**Matching a target electron affinity within films that contain oxygen**

Aim: among 12 films that contain oxygen, find one with an electron affinity of 3.113 eV, within 0.070 eV. Candidates are calculated one by one with PBEsol+D3 in SIESTA. All crystal structures had been relaxed with another method, PBE, before these runs.

Earlier calculations give the band gap of each candidate:

| candidate | crystal structure | film | band gap (eV) |
|---|---|---|---|
| Al2O3(100) | C2/m | 5.8 Å | 4.04 |
| InCuO2(11-20) | P6_3/mmc | 8.4 Å | 0.20 |
| Mg2ZnCdO4(11-20) | P3m1 | 8.4 Å | 1.47 |
| AlGaO3(11-20) | R3c | 4.9 Å | 1.88 |
| Mg2SnO4(100) | Pbam | 13.0 Å | 1.60 |
| Zn3CdO4(11-20) | P3m1 | 6.7 Å | 1.24 |
| LaAlO3(100) | I4/mcm | 8.1 Å | 3.73 |
| MgZnO2(11-20) | R3m | 8.2 Å | 1.91 |
| Cd2SiO4(010) | Pbam | 14.6 Å | 0.43 |
| GeSnO4(001) | I4_1/a | 10.9 Å | 0.91 |
| ZnCdO2(11-20) | R3m | 3.4 Å | 1.71 |
| ZnO(10-10) | wurtzite | 5.7 Å | 1.56 |

The choice is guided by earlier results for films that contain oxygen: a larger band gap has mostly come with a smaller electron affinity.

1. GeSnO4(001) comes first. Its electron affinity is 6.807 eV.
2. To come down, the next choice is Al2O3(100), whose band gap of 4.04 eV is larger. It gives 3.079 eV.

That matches the target of 3.113 eV, so this is the crystal sought, found after two runs.